Tuning the density of Ni7PtSiGe7 (Cm) by biaxial strain in the (001) plane

The biaxial strain in the (001) plane giving a density of 8.48 g/cm³ ± 0.01 g/cm³ for Ni7PtSiGe7 (Cm) is sought. Runs are made with SevenNet-0 in SevenNet. Only the settings -1.6, -0.8, 0, +0.8 and +1.6 % are available for calculation.

Run 1, at 0 %: 8.57 g/cm³.

Result so far: too high. It is known that stretching a crystal usually lowers its density. Accordingly, +1.6 % was run next and gave 8.48 g/cm³.

This falls within the tolerance, so no further settings were tried.